We search 9 crystals of space group Cmcm for one with a volume per atom of 13.040 Å³, allowing 0.600 Å³ either way. Each candidate is calculated on its own, with PBE in GPAW.

Before we start, the table shows the known mean atomic mass of every candidate.

| candidate | mean atomic mass (u) |
|---|---|
| CuBiSCl2 | 75.10 |
| Co2NiSi6 | 38.34 |
| LiPdSi2 | 42.38 |
| Hf3AlN | 115.29 |
| BaSi | 82.71 |
| CoRuH3 | 32.61 |
| Na2AgSb | 68.90 |
| SrSi | 57.85 |
| CaSi | 34.08 |

Earlier results tell us something useful about crystals of space group Cmcm: when the mean atomic mass is higher, the volume per atom is mostly larger as well. This guides which candidate we pick. We begin with CoRuH3, and the result is 6.950 Å³. Since the result is too low, the next candidate should have a higher mean atomic mass. We take SrSi (57.85 u) and get 27.843 Å³. If we draw a straight line through the last two results, the target falls at a mean atomic mass of about 39.97 u. The closest remaining candidate is Co2NiSi6 (38.34 u), which gives 13.012 Å³. That is the crystal we wanted. The search ends here.